Screening crystals that contain nickel for a target mean nearest-neighbour distance

Which of 9 crystals that contain nickel has a mean nearest-neighbour distance of 2.3980 Å, within 0.0200 Å? The mean nearest-neighbour distance is calculated with LAK in VASP, one candidate at a time. The mean atomic mass of each candidate is already known:

| candidate | structure | mean atomic mass (u) |
|---|---|---|
| TaAlNi2 | Heusler | 81.33 |
| Fe3Ni2Pt | P4/mmm | 80.00 |
| Ba2NiMoO6 | Fm-3m | 52.53 |
| InNi2Au | P4/mmm | 107.29 |
| AlNi3 | Fm-3m | 50.77 |
| AlNi | R-3m | 42.84 |
| NbNiSi | half-Heusler | 59.89 |
| LuNiSb | half-Heusler | 118.47 |
| FeNiSi4 | P4/mmm | 37.81 |

In earlier results for crystals that contain nickel, the mean nearest-neighbour distance is mostly larger where the mean atomic mass is higher. Candidates are chosen accordingly.

1. For InNi2Au, the first candidate, the mean nearest-neighbour distance is 2.7436 Å.
2. Too high, hence a lower mean atomic mass. Ba2NiMoO6, at 52.53 u, gives 2.1490 Å.
3. A linear estimate from the last two results places the target near a mean atomic mass of 75.46 u. The closest remaining candidate is Fe3Ni2Pt, at 80.00 u, giving 2.5728 Å.
4. A straight line through the last two results puts the target at a mean atomic mass of about 68.67 u. Of those left, NbNiSi comes nearest (59.89 u) and gives 2.4762 Å.

Search ended without a match after four runs. From the results and the search rule, the wanted crystal should have a mean atomic mass between 52.53 u and 59.89 u, but no untried candidate falls in that range. Closest result: NbNiSi, at 2.4762 Å.